### Setting the effective hole mass of Ta2O5 (Cmmm) through the biaxial strain in the (100) plane

This section determines, by calculation with PBE in VASP 6.6.1, the biaxial strain in the (100) plane that gives Ta2O5 (Cmmm) an effective hole mass of 2.11 mₑ to within 0.01 mₑ. At settings other than -2, -1, 0 and +1 %, no runs could be done.

The first run, at 0 %, gives 2.23 mₑ.

The value lies above the target. To establish the direction of change, a further run is made at −2 %, which yields 2.10 mₑ.

Since this value satisfies the tolerance, the search terminates after two runs.